Tuning the density of NbO2 (C2/m) by biaxial strain in the (001) plane

At which biaxial strain in the (001) plane does the density of NbO2 (C2/m) come to 5.05 g/cm³, within 0.01 g/cm³? We answer this with calculations using WC in SIESTA. We restrict the calculations to the settings 0, +0.75, +1.5 and +2.25 %, since the setup admits no others.

We start at +2.25 % and obtain 5.00 g/cm³.

So far the value is too low. We know that stretching a crystal usually lowers its density. The next run therefore uses +0.75 % and returns 5.11 g/cm³.

Drawing a straight line through the last two results, we expect the target at about +1.57 %. The run at +1.5 %, the nearest setting, yields 5.05 g/cm³.

The result meets the target of 5.05 g/cm³ within the tolerance, so the search stops here.

The table below lists all runs described above, in the order in which we make them.

| strain (%) | density (g/cm³) |
|---|---|
| 2.25 | 5.00 |
| 0.75 | 5.11 |
| 1.5 | 5.05 |